The minimum direct gap of Rb2Se3 (Cmc2_1) is to be brought to 1.443 eV, within 0.004 eV. The required strain along [010] under uniaxial stress is found by runs with HSE06@PBE, done in GPAW. Before these calculations, the structures had been relaxed with PBEsol. No settings other than -2.25, -1.5, -0.75 and 0 % can be used for the runs.

The first run is made at 0 %. It gives 1.470 eV.

Too high a value was returned by the first run. That run had been made at an extreme setting. For this reason the remaining candidates all lie on one side, and −0.75 % is taken next. The result is 1.441 eV.

This lies within the tolerance of the target. The search is finished after two runs.